# Selection of a crystal from crystals that contain nitrogen by its maximum lasting d-shell moment

Target: a maximum lasting d-shell moment of 0.148 μB, within 0.020 μB. Candidates: 12 crystals that contain nitrogen. Each is calculated in turn with PBEsol+DMFT in w2dynamics 1.1.5 on the bands of Quantum ESPRESSO 7.5. The crystal structures had been relaxed with PBEsol before these calculations. The calculations assume a paramagnet at 600 K. The maximum instantaneous d-shell moment of each candidate is known from earlier calculations. The values are listed below.

```
candidate,structure,max. instantaneous moment of a d shell (μB)
Mn8N,Fm-3m,2.5
TiTa3N2,P3m1,1.5
W3MoN4,P3m1,1.7
HfNb3CN3,Pm-3m,1.6
Mn3N,P-6m2,2.1
HfNbN2,P6_3/mmc,1.6
ZrVMoN3,Imm2,1.7
Nb2AlN,R-3m,1.7
TiZnN2,I-42d,1.3
Co3InN,Pm-3m,1.5
InNi3N,Pm-3m,1.0
WMoN2,P3m1,1.8
```

Guide for the search: earlier results for crystals that contain nitrogen. In these, the maximum lasting d-shell moment is mostly larger where the maximum instantaneous d-shell moment is larger. HfNb3CN3 is calculated first. It gives 0.110 μB. The value lies below the target. So the next candidate should have a larger maximum instantaneous d-shell moment. W3MoN4 is chosen, at 1.7 μB. Its result is 0.117 μB. The target should lie near a maximum instantaneous d-shell moment of 2.1 μB, by a straight line through the last two results. Mn3N has 2.1 μB, the nearest value left. The calculation gives 0.329 μB. By a straight line through the last two points, the target needs a maximum instantaneous d-shell moment of about 1.8 μB. Of the remaining crystals, WMoN2 is closest with 1.8 μB. It yields 0.123 μB. After four runs, the search is closed without a result. By the guiding rule and the values obtained, the wanted crystal should have a maximum instantaneous d-shell moment between 1.8 μB and 2.1 μB. No remaining candidate has a maximum instantaneous d-shell moment in that range. The nearest value came from WMoN2, at 0.123 μB.